### Determination of the strain along [1-100] under uniaxial stress required for a target volume per atom in GeSnSe3S (P3m1)

Calculations at the r2SCAN+D3(BJ) level with VASP were used to find the strain along [1-100] under uniaxial stress for which the volume per atom of GeSnSe3S (P3m1) equals 23.956 Å³ to within 0.020 Å³. No runs are possible at settings other than -1, 0, +1 and +2 %.

At 0 %, a value of 23.767 Å³ was obtained.

The value obtained so far was too low. Since stretching a crystal usually gives it more volume, the search moved to +1 %, which gave 23.858 Å³.

A linear estimate from the previous two runs suggests +2.1 %. Accordingly, +2 % was chosen as the nearest available setting, yielding 23.962 Å³.

This result agrees with the target within the tolerance, so that no further runs were required.

A complete list of the runs, given in the order of execution, is provided in the table below.

```
strain (%)  volume per atom (Å³)
0                         23.767
1                         23.858
2                         23.962
```